The target is a band gap of 1.719 eV, with a tolerance of 0.100 eV, among 10 crystals that contain niobium. Each candidate is calculated in turn with BLYP in Quantum ESPRESSO.

Each candidate's mean nearest-neighbour distance comes from earlier calculations and is shown in the following table.

```
candidate,structure,mean nearest-neighbour distance (Å)
Nb2CN,Pmm2,2.2702
NbC,P6_3/mmc,2.1670
LaNbGe2O8,I-4m2,1.8796
ScNbO4,P2/c,1.9684
NbMoN2,P6_3/mmc,2.2356
NbFeP,half-Heusler,2.4429
LaNbSiGeO8,I-4m2,1.8186
LaNbSi2O8,I-4m2,1.7668
YNbO4,P-4m2,2.1096
Ta3NbC4,Cmmm,2.2559
```

Earlier results for crystals that contain niobium show that those with a larger mean nearest-neighbour distance mostly have a smaller band gap. This guides the choice of candidates.

1. Starting with NbC, the calculation gives 0.000 eV.
2. Too low. The search turns to LaNbGe2O8, whose mean nearest-neighbour distance of 1.8796 Å is smaller, and finds 2.442 eV.
3. A linear estimate from the last two results gives a mean nearest-neighbour distance of about 1.9647 Å. With 1.9684 Å, ScNbO4 is the closest of the remaining crystals, and it yields 3.380 eV.
4. Contrary to the rule of thumb, ScNbO4 took the value further from the target. Clearly mean nearest-neighbour distance does not decide everything, and the search continues. With the result too high, YNbO4 follows, having a larger mean nearest-neighbour distance of 2.1096 Å. It gives 1.675 eV.

With this result, the search has found its crystal.